This section looks for the share of Hf replaced by Ti that gives ZrHf3O8 (P-42m) a formation energy of −3.1593 eV/atom, within 0.0200 eV/atom. All runs use PBEsol in Quantum ESPRESSO. Calculations are available only at 0, 33.3, 66.7 and 100 %.

Run 1 is at 0 % and gives −3.5995 eV/atom. The first run used an extreme setting. Its value was too low. Only settings on one side remain. The next run uses 66.7 %. It gives −3.3499 eV/atom. Further in the same direction lies 100 %. The run there gives −3.1575 eV/atom. The tolerance is met. The search took three runs in total.